Calculations with PET-OMAD-S+D3(BJ) in UPET are made, one candidate after another, to find which of 8 films that contain arsenic reaches a surface energy of 0.940 J/m² within 0.010 J/m².

The mean nearest-neighbour distance of each candidate, known from earlier calculations, is listed in the table below.

\begin{tabular}{lrrr}
\hline
candidate & crystal structure & film & mean nearest-neighbour distance (Å) \\
\hline
Ga5As3P2(100) & Imm2 & 5.9 Å & 2.3626 \\
Al2AsP(11-20) & R3m & 6.0 Å & 2.3580 \\
Al3As2P(11-20) & P3m1 & 4.0 Å & 2.3553 \\
Al3In2As5(100) & Imm2 & 8.3 Å & 2.4692 \\
GaAs(110) & zinc blende & 16.1 Å & 2.4218 \\
B3SbAs2(11-20) & P3m1 & 5.2 Å & 2.0520 \\
In5SbAs4(11-20) & R3m & 8.7 Å & 2.6316 \\
Ga2BSbAs2(11-20) & P3m1 & 9.7 Å & 2.2568 \\
\hline
\end{tabular}

For films that contain arsenic, previous results indicate that the surface energy is mostly lower where the mean nearest-neighbour distance is larger. The choice of the next candidate is based on this trend.

The first candidate is Al3As2P(11-20), for which the surface energy comes out as 0.970 J/m².

The value lies above the target. The search therefore turns to Ga5As3P2(100), whose mean nearest-neighbour distance of 2.3626 Å is larger, and obtains 1.045 J/m².

Against the expected tendency, Ga5As3P2(100) lies further from the target. Evidently the mean nearest-neighbour distance does not determine the result alone. The search proceeds. A larger mean nearest-neighbour distance is called for, as the last value was too high. For GaAs(110), with a mean nearest-neighbour distance of 2.4218 Å, the calculation gives 0.943 J/m².

This crystal therefore meets the requirement, and the search ends.